Question: what pressure gives Sr2ZrTiO6 (P4/mmm) a volume per atom of 12.91 Å³, within 0.02 Å³? Runs at several settings with rigid-ion Morse in LAMMPS answer it. The calculations are limited to 0, 2, 4 and 6 GPa, and no other settings are possible.

A first calculation at 0 GPa gives 13.32 Å³. Current value: too high. Because pressure lowers the volume per atom, the search moves toward 4 GPa. Result: 13.03 Å³. The linear estimate from the last two runs is about 5.7 GPa. The nearest setting that can be used is 6 GPa. It gives 12.90 Å³. With this, the target 12.91 Å³ is met within the tolerance. The search is complete.